Matching a wanted shear modulus within a set of crystals with the Heusler structure that contain copper

The task is to find a crystal with a shear modulus of 39 GPa, within 1 GPa. There are 12 crystals with the Heusler structure that contain copper to choose from. We calculate them one by one with PBEsol in VASP 6.6.1.

The formation energy of every candidate is known from earlier calculations. Here they are.

| candidate | formation energy (eV/atom) |
|---|---|
| ScInCu2 | -0.348 |
| HfInCu2 | -0.208 |
| LiCu2Si | -0.253 |
| HfAlCu2 | -0.349 |
| LiZnCu2 | -0.085 |
| Li2InCu | -0.121 |
| TiGaCu2 | -0.271 |
| LuTlCu2 | -0.196 |
| TiAlCu2 | -0.322 |
| TiInCu2 | -0.150 |
| Al2CoCu | -0.390 |
| YScCu2 | -0.221 |

The formation energy helps us here. In earlier results for crystals with the Heusler structure that contain copper, crystals with a higher formation energy mostly had a lower shear modulus.

We start with LiCu2Si. The result is 62 GPa.

This lies above the target. So we move to a higher formation energy. Li2InCu has -0.121 eV/atom and gives 17 GPa.

Linear estimate puts the formation energy at about -0.186 eV/atom, so LuTlCu2 (-0.196 eV/atom) is next. It gives 40 GPa.

So this is the crystal we were looking for.